There are 11 crystals of space group Cm to choose from. We want one with a volume per atom of 24.819 Å³, give or take 0.600 Å³. Each candidate is calculated in turn with MACE-MPA-0 in MACE 0.3.16.

We already know the mean atomic mass of all candidates. Here it is.

```
candidate     mean atomic mass (u)
GaIn2As3                      87.4
Al2GaAsP2                     43.4
ScGa2N3                       37.7
FePd3B4                       52.3
ZrSn3Se2S6                    66.5
K2Pt4Se3S3                    99.3
Ca2Mg4Bi3As                   87.9
Al3GaInAs3P2                  55.2
Si7Ge3SnC5                    37.1
AlGa3Sb2N2                    63.5
YAl4GaN6                      29.2
```

Among crystals of space group Cm, a higher mean atomic mass mostly goes with a larger volume per atom, according to earlier results. The search uses this to pick the next candidate.

We start with Ca2Mg4Bi3As. The result is 28.871 Å³. That is too high. So the next crystal should have a lower mean atomic mass. We pick ZrSn3Se2S6, with 66.5 u. It gives 25.150 Å³. That is close enough to 24.819 Å³. The search among the crystals ends here.